Here we search 12 crystals that contain antimony for one with a refractive index of 3.19, with a tolerance of 0.05. Each step is a PBEsol calculation in VASP for a single candidate.

From earlier calculations, we already know the band gap of each candidate. They are listed here.

| candidate | structure | band gap (eV) |
|---|---|---|
| Ba2TaSbO6 | R-3 | 1.7 |
| Mg2ZnAl3Sb3Te3 | Cm | 1.4 |
| GeSb2O6 | P-31m | 1.4 |
| AlSbO4 | P3_221 | 2.6 |
| Ca3SbCl3 | Pm-3m | 1.6 |
| SrSb2O6 | P-31m | 2.9 |
| NbAl2SbO8 | Cm | 2.9 |
| BSbO4 | I-4 | 2.6 |
| Li3Sb | Fm-3m | 0.7 |
| MgZn2Al3Sb3Te3 | Cm | 1.4 |
| Mg3SbH3 | Pm-3m | 1.3 |
| BSb | zinc blende | 0.7 |

Earlier results for crystals that contain antimony show that those with a larger band gap mostly have a lower refractive index. We can use this to guide our choice. First up is Mg3SbH3, for which we obtain 2.66. The result is below the target. Following the rule of thumb, we move to a smaller band gap and choose Li3Sb (0.7 eV), which gives 3.17. This lies within the tolerance, so the search ends with this crystal.